### Search over biaxial strain in the (001) plane for a target volume per atom of Si2Ge3SnN8 (Pm)

Target: volume per atom of Si2Ge3SnN8 (Pm) equal to 12.48 Å³ (tolerance 0.03 Å³). Varied: biaxial strain in the (001) plane. Method: r2SCAN, VASP. No runs are provided outside the set 0, +1.2, +2.4 and +3.6 %.

The first run, at 0 %, gives 12.27 Å³.

Value so far: too low. Physically, stretching a crystal usually gives it more volume. The search therefore moves to +1.2 %, with the result 12.47 Å³.

The result matches 12.48 Å³ within the tolerance. The search ends after two runs.